Candidates from 14 crystals that contain gallium are calculated one by one with PBE in the unnamed code until one has a volume per atom of 20.28 Å³ within 0.60 Å³. Each candidate's mean atomic mass, already known, is listed in the table.

```
candidate           mean atomic mass (u)
K2MgGaC6N6 (Fm-3m)                    21
Ga2N (C222)                           51
Ga5As3N2 (C2/m)                       60
Ga2Ge2O3 (Cmm2)                       48
Ga3As (P6/mmm)                        71
Ga2O3 (I4/mmm)                        37
GaInPdSe2 (P4/mmm)                    90
Al3Ga3N2 (P-3m1)                      40
GaP3 (Cu3Au type)                     41
Ga3BSb2 (P3m1)                        77
Ga3As4Se (P4/mmm)                     73
GaP (C222)                            50
Ga2S5 (P-3m1)                         43
Zn2Ga (I4/mmm)                        67
```

The choice uses the trend found earlier for crystals that contain gallium: a higher mean atomic mass mostly comes with a larger volume per atom.

Al3Ga3N2 comes first and gives 13.30 Å³. Being too low, the result calls for a higher mean atomic mass. Ga5As3N2, with 60 u, gives 17.50 Å³. A linear estimate from the last two results places the target at a mean atomic mass of about 73 u. The closest remaining candidate is Ga3As4Se, at 73 u, which gives 20.64 Å³. This crystal matches the target of 20.28 Å³ within tolerance and is the one sought, found after three runs.